Using PBEsol in ABINIT 10.8.3, the minimum direct gap is calculated candidate by candidate until one of the 14 crystals that contain cadmium comes within 0.1 eV of 4.7 eV. Each candidate's mean nearest-neighbour distance comes from earlier calculations and is shown in the following table.

```
candidate          mean nearest-neighbour distance (Å)
Mg2Cd2SeS3 (P3m1)                                2.498
MgSc4CdO8 (F-43m)                                2.081
Mg2ZnCdS4 (P3m1)                                 2.408
MgCdTe2 (R3m)                                    2.796
Al2CdSe4 (I-4)                                   2.440
Zn3CdSe2S2 (P3m1)                                2.381
ZnCd5Se6 (P3m1)                                  2.584
Mg2ZnCdTe4 (P3m1)                                2.731
ZnAl4CdO8 (F-43m)                                1.936
MgCd5Se4S2 (P3m1)                                2.571
Cd5Te4Se (I-4)                                   2.728
Zn3CdSeS3 (P3m1)                                 2.360
MgCdC2O6 (R-3)                                   1.470
MgIn4CdO8 (F-43m)                                2.132
```

The choice of candidates follows a pattern seen in earlier results for crystals that contain cadmium: a larger mean nearest-neighbour distance mostly comes with a smaller minimum direct gap. The first candidate is ZnAl4CdO8, and its minimum direct gap comes out as 3.3 eV. Too low. The search turns to MgCdC2O6, whose mean nearest-neighbour distance of 1.470 Å is smaller, and finds 4.6 eV. With this result, the search has found its crystal.